Our goal here is a volume per atom of 30.7 Å³ for AlGaIn2Sb4 (Pmm2), within 0.3 Å³. We vary the share of Sb replaced by As and calculate each setting with LDA in VASP. Here the calculations cover 0, 25, 50, 75 and 100 % and no other settings.

At 100 %, our first calculation gives 24.8 Å³. Starting at an end of the range, we get a value that is too low. That leaves one direction to search in. 50 % comes next and gives 27.8 Å³. We take a linear estimate through the last two runs: about 2 %. The nearest available setting, 0 %, gives 30.9 Å³. This one lands close enough to 30.7 Å³, inside the tolerance, and the search ends.

Let's put every run in one table, in the order we made them.

| share replaced (%) | volume per atom (Å³) |
|---|---|
| 100 | 24.8 |
| 50 | 27.8 |
| 0 | 30.9 |